Target: a minimum direct gap of 2.64 eV for HfPbO3 (P4mm), within 0.01 eV. To get there, the strain along [001] under uniaxial stress is changed and each run is calculated in VASP with PBEsol. We can set up runs at -1.6, -0.8, 0, +0.8 and +1.6 % and at no other setting.

Starting at 0 %, the calculation gives 2.58 eV.

With the value below target, the next run goes to -1.6 % to see the trend. It gives 2.45 eV.

Straight-line estimate: +0.74 %. The run at +0.8 %, nearest to it, yields 2.64 eV.

Close enough to 2.64 eV. Stopped after three runs.